Looking through crystals that contain scandium for a set value of effective electron mass

Among 15 crystals that contain scandium, we look for one with an effective electron mass of 2.0 mₑ, to within 0.1 mₑ. Each candidate is calculated in turn, with WC in SIESTA. The geometries come from an earlier relaxation with r2SCAN. For reference, these are the band gaps of the candidates from earlier calculations.

| candidate | structure | band gap (eV) |
|---|---|---|
| ScInN2 | C2/m | 1.40 |
| YSc2InN4 | Pmm2 | 0.65 |
| LuScAlInO6 | R3 | 3.48 |
| LaLuScAlO6 | R3 | 3.76 |
| Sc2BN3 | P3m1 | 1.78 |
| Sc5BN6 | R32 | 1.60 |
| YScInN3 | C2/m | 1.07 |
| Sc4Cu4Se7S | Imm2 | 1.21 |
| ScInN2 | P3m1 | 0.96 |
| LuYScAlO6 | R3 | 4.30 |
| Na3ScF6 | Fm-3m | 5.87 |
| KScSiO4 | P6_3 | 4.45 |
| MgScGaO4 | R3m | 3.21 |
| ScAlSi2O7 | C2 | 4.53 |
| ScGe3H3S6 | R3m | 1.14 |

The choice is guided by earlier results for crystals that contain scandium, in which those with a larger band gap mostly have a larger effective electron mass.

Starting with LuScAlInO6, we get 0.4 mₑ. Below the target, so we choose ScAlSi2O7, whose band gap of 4.53 eV is larger, and obtain 1.9 mₑ. Close enough to 2.0 mₑ. This crystal is the one we were after.